In this example, runs with PBE+D3(BJ) in VASP are made at different settings of strain along [001] under uniaxial stress until the density of SiSe2 (Ibam) lies within 0.006 g/cm³ of 3.928 g/cm³. Only the settings -3.6, -2.4, -1.2 and 0 % can be computed.

The first run, at -2.4 %, gives 3.892 g/cm³. The value so far is too low. Since stretching a crystal usually lowers its density, the next setting is -3.6 %, which gives 3.931 g/cm³. This is within the tolerance, so the search ends.